Here are 11 crystals that contain gallium. We want one whose minimum direct gap comes to 2.87 eV, within 0.10 eV. Candidates are calculated one after another with HSE06+D3(BJ) in VASP 6.6.1. The atomic positions and cells come from an earlier relaxation with PBEsol.

We already know the mean atomic mass of all candidates. Here it is:

```
candidate      structure  mean atomic mass (u)
AlGaSbAs             R3m                  73.3
GaIn2P3            I-4m2                  65.4
GaInSb2            P-4m2                 107.0
GaAl3As4           P-43m                  56.3
GaInSeS           Pmn2_1                  73.9
Ga4SbAs2P            R3m                  72.7
GaInSb2              R3m                 107.0
GaP          zinc blende                  50.3
GaP             wurtzite                  50.3
Al2Ga2InAs5        I-4m2                  68.3
Ga2O3               R-3c                  37.5
```

Earlier results for crystals that contain gallium show a pattern. Those with a higher mean atomic mass mostly have a smaller minimum direct gap. That helps steer the search. Starting with GaInSeS, we get 2.14 eV. That is too low, so the next candidate should have a lower mean atomic mass. The choice is GaIn2P3, whose mean atomic mass is 65.4 u. It gives 1.74 eV. The guide misleads here. The result for GaIn2P3 moved away from the target, showing that the mean atomic mass is not everything. We keep going. We need a higher value, so we choose GaP (zinc blende), with a lower mean atomic mass of 50.3 u. Its result is 2.90 eV. This crystal matches 2.87 eV closely enough. The search is over.